Finding the share of P replaced by Sb at which TaNbAs2P2 (Cm) attains a chosen lattice parameter b

I sought the share of P replaced by Sb at which the lattice parameter b of TaNbAs2P2 (Cm) reaches 3.320 Å within 0.009 Å, using PBEsol calculations in VASP. Calculations can be carried out only at the following settings: 0, 25, 50, 75 and 100 %.

My first run used 100 % and gave a value of 3.488 Å. Starting from an extreme setting gave a value that was too high. With every remaining setting on one side, 75 % was tried next, and the result was 3.456 Å. This step went the right way but fell short, so the next run used 50 %. It gave 3.387 Å. A straight line through the last two runs reaches the target at about 26 %. The nearest available setting is 25 %, which gave 3.349 Å. The last two runs, joined by a straight line, point to about 6 %. At 0 %, the closest available setting, I obtained 3.304 Å. Neither 0 % nor 25 % brought the result within the tolerance, although these adjacent settings bracket the target of 3.320 Å. The best of the two is 0 %, at 3.304 Å. By linear interpolation, the target would be met at approximately 9 %.